Selecting from crystals of space group C2/m by band gap

Calculations with LAK in VASP, one candidate at a time, are to find which of 15 crystals of space group C2/m has a band gap of 2.9 eV within 0.2 eV. All structures used here had previously been relaxed with PBE. The candidates and their known mean atomic mass are these:

| candidate | mean atomic mass (u) |
|---|---|
| Co2PbAs2H2O10 | 37 |
| W2MoSi6 | 70 |
| RhRu | 102 |
| TaFeO4 | 50 |
| Sc4AlInN6 | 34 |
| In2Ni3Sb2 | 93 |
| HfTiVN3 | 53 |
| Sc2Al3InN6 | 31 |
| Sr2HfPbO6 | 66 |
| Sr2HfTaO6 | 63 |
| MgV2O6 | 25 |
| Li2As3 | 48 |
| Ag2GePbS4 | 78 |
| LiTaO3 | 47 |
| Zn2P2O7 | 28 |

Earlier results for crystals of space group C2/m show that those with a higher mean atomic mass mostly have a smaller band gap. The choice of candidate follows this rule.

1. The search starts with HfTiVN3, which gives 0.0 eV.
2. Since the result is too low, MgV2O6 is taken next, with its lower mean atomic mass of 25 u. It gives 2.8 eV.

This is the crystal in question, and no further candidates need be examined.